Finding the biaxial strain in its plane that gives GeSe (single layer) a chosen minimum direct gap

The aim is to set the biaxial strain in its plane so that GeSe (single layer) reaches a minimum direct gap of 1.318 eV, to within 0.020 eV. Calculations with PBEsol in Quantum ESPRESSO are used for this. Structural relaxation was done first, with PBE, not with the method used for the values here. Only a fixed set of settings is allowed: 0, +1.5, +3 and +6 %.

The first run is at 0 %. It gives 1.118 eV.

Starting at an extreme setting gave a value that was too low. Only one direction is now open. The next run uses +3 % and returns 1.315 eV.

This meets the target of 1.318 eV. We stop here.